### Biaxial strain in the (0001) plane as a means of setting the strain normal to the plane of GaAlN2 (P3m1)

We seek the biaxial strain in the (0001) plane at which the strain normal to the plane of GaAlN2 (P3m1) equals 1.380 % to within 0.200 %. The calculations use PET-MAD-S 1.6 as implemented in UPET 0.3.1. Runs are limited to -3, -1.5, +1.5 and +3 %, and no intermediate settings are available.

We begin at +1.5 %, which gives -0.762 %.

So far the value is too low. It is known that a crystal that is stretched in a plane usually gets thinner across it. The search therefore moves to -3 %, which gives 1.450 %.

This agrees with the target of 1.380 % within the tolerance, and the search ends after two runs.

The interpolated setting for exactly 1.380 % is about -2.86 %.